Dependence of the net spin moment per atom of VMnCS (P3m1) on biaxial strain in the (0001) plane

The target is a net spin moment per atom of 0.495 μB for VMnCS (P3m1), within 0.005 μB. The corresponding biaxial strain in the (0001) plane is located by a sequence of PBEsol calculations in VASP 6.6.1. Runs can be performed at -1.2, 0, +1.2 and +2.4 % and at no other settings.

A first calculation at 0 % gives 0.434 μB.

The first result lies below the target, but the direction in which to proceed cannot be inferred from one run. At +2.4 %, the value is 0.494 μB. Since this is within the tolerance, the search terminates here, having required two runs.